**Target mean nearest-neighbour distance within a set of crystals that contain cerium**

This report tracks a search among 13 crystals that contain cerium for a mean nearest-neighbour distance of 2.3333 Å within 0.0400 Å, using PBEsol in VASP, one candidate per run. The mean atomic mass of each candidate is already known:

```
candidate,structure,mean atomic mass (u)
CeGaNi2As,I4mm,80.4
La2CeH9,P-3m1,35.6
CeZnCuO4,I4mm,47.6
Ba2CeCu3O7,Pmmm,55.2
CePdBi,half-Heusler,151.8
La3Ce,Cu3Au type,139.2
CeSO,half-Heusler,62.7
Rb3CeF6,Fm-3m,51.1
CeIr2P2,P4/nmm,117.3
CeCoSi,P4/nmm,75.7
Sr2CeWS6,P4/mmm,69.2
Ce2TiAlO6,P4/mmm,45.1
LaCeH6,R-3m,35.6
```

Among crystals that contain cerium, a higher mean atomic mass has mostly gone with a larger mean nearest-neighbour distance in earlier results, and the choice follows this.

1. CeIr2P2 comes first and gives 2.5078 Å.
2. Too high. We move to a lower mean atomic mass and take CeGaNi2As (80.4 u), which gives 2.4993 Å.
3. Since the value is too high, we pick CeSO, whose mean atomic mass is lower at 62.7 u. The result is 2.6049 Å.
4. CeSO breaks the rule of thumb, moving the result away from the target. So mean atomic mass is not all that counts, and the search goes on. Since the value is too high, we pick La2CeH9, whose mean atomic mass is lower at 35.6 u. The result is 2.3316 Å.

This crystal fits the target within tolerance, so the search stops here.